For Fe2TeSe (P-6m2), the strain along [1-100] under uniaxial stress that gives a uniaxial stress of -1.52 GPa, within 0.30 GPa, is sought here with PBEsol in VASP. Calculations can be carried out only at the following settings: -3, -1.5, +1.5 and +3 %.

At +3 %, the first run gives 3.14 GPa. At this stage the value is too high. Given that more stretching needs more tensile stress, +1.5 % is the setting to try next, and it gives 1.61 GPa. The last two runs, joined by a straight line, put the target near -1.6 %. -1.5 % is the closest available setting and gives -1.70 GPa. That result lies within the tolerance, so the search stops here after three runs.